The aim is to identify, among 9 sheets that contain bromine, a crystal whose electron affinity is 4.65 eV to within 0.07 eV. Candidates are calculated one after another with PBE+D3(BJ) using GPAW.

Values of band gap from earlier calculations are available for all candidates and are shown here.

```
candidate	form	band gap (eV)
BiBr3	2 layers	2.83
InBrO	single layer	2.41
LiCuBr2	single layer	2.40
MoTe4Br	single layer	1.03
NbInP2Br2	single layer	0.43
SbBrO	single layer	1.78
ScAgBr4	2 layers	1.33
ZrBrN	turned 180°, Br over N	1.56
Mg2BrCl3	single layer	5.62
```

Earlier results for sheets that contain bromine show that those with a larger band gap mostly have a smaller electron affinity. This guides the choice of the next candidate.

For NbInP2Br2, the first crystal calculated, the electron affinity is 5.38 eV.

To bring the result down, a crystal with a larger band gap is chosen, namely ZrBrN at 1.56 eV, and it yields 4.61 eV.

The result is close enough to 4.65 eV, so this is the crystal that was looked for. The search took two runs.